Screening of crystals of space group P6/mmm for a chosen volume per atom

Among 10 crystals of space group P6/mmm, one with a volume per atom of 16.9 Å³, within 0.4 Å³, was sought by calculating candidates in sequence with VASP and AM05.

For all candidates the mean atomic mass is known beforehand, as shown here.

```
candidate,mean atomic mass (u)
LaGa2,93
YCo5,64
AlP2,30
LaAg2,118
Ti,48
In2Ni3Sb,88
VB2,24
Hf,178
In2Ni3Au,100
YNi5,64
```

In earlier results for crystals of space group P6/mmm, those with a higher mean atomic mass mostly had a larger volume per atom. I relied on this when choosing the next candidate. I began with Hf, which gave 21.3 Å³. With the result too high, a lower mean atomic mass was called for, and LaAg2 (118 u) came next, giving 23.5 Å³. With LaAg2, the value moved away from the target instead of toward it, so the mean atomic mass cannot be the only factor. As the result was above the target, the next candidate needed a lower mean atomic mass. YCo5, with 64 u, gave 13.1 Å³. A straight line through the last two results put the target at a mean atomic mass of about 84 u. Of the remaining candidates, In2Ni3Sb came nearest (88 u) and gave 16.7 Å³. With this result inside the tolerance, this crystal is the one sought, found after four runs.